Target: a minimum direct gap of 4.88 eV for AlN (NiAs type), within 0.01 eV. Variable: strain along [11-20] under uniaxial stress. Method: PBEsol in Elk. The available settings are limited to -0.75, 0, +0.75 and +1.5 %.

The search begins at 0 %, with a result of 5.04 eV. Above target, direction not yet known. A second run at +0.75 % yields 4.96 eV. A straight line through the last two runs reaches the target at about +1.50 %. The nearest available setting, +1.5 %, gives 4.88 eV. The target is 4.88 eV, and this result is within tolerance. The search ends after three runs.